The aim was to find the strain along [010] under uniaxial stress at which the effective hole mass of YSc3InN5 (Cm) reached 0.605 mₑ, within 0.005 mₑ. This was done with r2SCAN calculations in VASP 6.6.1. Before these calculations, the structures had been relaxed using LDA. Runs could be performed only at 0, +1.2, +2.4 and +3.6 %.

At +1.2 %, the first run gave 0.638 mₑ. The value lay above the target, but one run did not indicate the direction of change. A second run at +3.6 % gave 0.589 mₑ. A straight line through the last two runs reached the target at about +2.8 %. The nearest available setting was +2.4 %, which gave 0.608 mₑ. The result lay within the tolerance of the target, so the search for 0.605 mₑ was complete after three runs.

The complete sequence of runs is summarised in the table that follows.

| strain (%) | hole mass (mₑ) |
|---|---|
| 1.2 | 0.638 |
| 3.6 | 0.589 |
| 2.4 | 0.608 |